**Which share of Br replaced by I gives the wanted mean nearest-neighbour distance for CsBr (CsCl type)**

I want the share of Br replaced by I at which the mean nearest-neighbour distance of CsBr (CsCl type) reaches 3.9089 Å, within 0.0100 Å. I calculate it with PBE in SIESTA 5.4.2. I can only run the calculation at 0, 25, 50, 75 and 100 %.

At 50 % the result is 3.8501 Å. The value is too low, and one run gives no direction. Second run at 25 %: 3.7908 Å. Drawing a straight line through the last two results, I expect the target at about 75 %. At 75 %, the nearest setting, the result is 3.9054 Å. This result is within the tolerance, so no further runs are needed.

All runs described above are listed below in the order I made them.

| share replaced (%) | mean nearest-neighbour distance (Å) |
|---|---|
| 50 | 3.8501 |
| 25 | 3.7908 |
| 75 | 3.9054 |